The question here is at which biaxial strain in the (010) plane the band gap of CaH2 (Pnma) comes to 2.890 eV, to within 0.006 eV. Calculations with PBE in the unnamed code are used to find it. For this question, results are available only for -2.4, -1.6, -0.8 and 0 %.

At 0 %, the first calculation yields 3.011 eV.

Too high at the first, end-of-range setting. That leaves settings on one side only. The next, −0.8 %, gives 2.986 eV.

The last step went the right way but not far enough, so we go further, to −1.6 %. This gives 2.957 eV.

We moved in the right direction but did not go far enough. The next run is at −2.4 %, further on, and gives 2.889 eV.

This is within the tolerance, so the search ends here.